### Finding a crystal with a target minimum direct gap among crystals that contain gallium

Which of 14 crystals that contain gallium has a minimum direct gap of 1.17 eV, within 0.08 eV? We calculate the minimum direct gap for one candidate at a time, with HSE06 in VASP. The structures used here come from an earlier relaxation with r2SCAN, a different method.

Each candidate's mean atomic mass is already available:

```
candidate,structure,mean atomic mass (u)
Ga2Te5,I4/m,111.06
Al2GaSbP2,Imm2,51.23
Ga3AsP2,Imm2,57.67
AlGaInSb3,P3m1,96.13
GaIn3As4,P3m1,89.23
AlGa2N3,Immm,34.74
GaBAsP,R3m,46.61
Ga4SbAs3,Amm2,78.18
AgGaS2,P3m1,60.43
Ga2BP3,P3m1,40.53
AlGa2Sb3,P3m1,88.62
GaIn2Sb3,P3m1,110.77
Al2GaInSbAs3,P1,73.13
Ga2SnTe,I-42d,96.44
```

We can use a trend from earlier results: in crystals that contain gallium, a higher mean atomic mass usually comes with a smaller minimum direct gap. The calculation for GaIn3As4, the first candidate, gives 0.35 eV. This lies below the target. A crystal with a lower mean atomic mass comes next, namely AgGaS2 (60.43 u), and the result is 2.12 eV. The last two results give a linear estimate of about 75.89 u for the mean atomic mass. Of the remaining crystals, Ga4SbAs3, at 78.18 u, is nearest, and it gives 0.60 eV. From the last two results, a linear estimate gives a mean atomic mass of about 71.52 u. We take Al2GaInSbAs3, the nearest remaining crystal at 73.13 u, and get 1.18 eV. That matches 1.17 eV closely enough, and we have found our crystal.